The target for Si3Ge3N8 (Pm) is a lattice parameter a of 8.517 Å, within 0.030 Å. The setting to find is the share of Si replaced by Sn, and PBE calculations in VASP 6.6.1 are used for it. The choice is limited to 0, 33.3, 66.7 and 100 %. Settings in between can't be run.

A first run at 33.3 % comes out at 8.140 Å. The value is below the target. To see which way the setting acts, we try 66.7 % and get 8.332 Å. A straight line through the last two runs reaches the target at about 99 %. The nearest available setting is 100 %, which gives 8.536 Å. That matches 8.517 Å within the tolerance, so no more runs are needed.